Finding the thickness of a film with (11-20) faces that gives ZrHfN2 (P-6m2) a wanted mean nearest-neighbour distance

Question: what thickness of a film with (11-20) faces gives ZrHfN2 (P-6m2) a mean nearest-neighbour distance of 2.156 Å, within 0.003 Å? Runs at several settings with PBEsol in VASP 6.6.1 answer it. Possible runs are restricted to the settings 4.7, 6.3, 7.9 and 9.4 Å.

We start at 4.7 Å and obtain 2.100 Å. Next run: 6.3 Å, which gives 2.125 Å. It was chosen because the first run used a setting at one end of the range and gave too low a value, so all remaining candidates lie on one side.

The last step went the right way but not far enough, so the next run is at 7.9 Å, further on. It gives 2.155 Å. The result falls within the tolerance. No further runs are needed.